# Share of Ta replaced by Hf and the formation energy of Ta4WC5 (Immm)

Target: a formation energy of −0.82 eV/atom within 0.02 eV/atom for Ta4WC5 (Immm). Variable: share of Ta replaced by Hf. Calculations: PBEsol, VASP. Restriction: the setting is limited to 0, 25, 50, 75 and 100 %.

Starting at 25 %: −0.59 eV/atom.

The result exceeds the target. To find the direction, a second run is made at 50 %, giving −0.68 eV/atom.

The last two runs, joined by a straight line, put the target near 89 %. Run at 100 %, the closest available: −0.83 eV/atom.

The target is −0.82 eV/atom, and this result is within the tolerance. Total: three runs.

Table of runs, in the order performed:

\begin{tabular}{lr}
\hline
share replaced (\%) & formation energy (eV/atom) \\
\hline
25 & -0.59 \\
50 & -0.68 \\
100 & -0.83 \\
\hline
\end{tabular}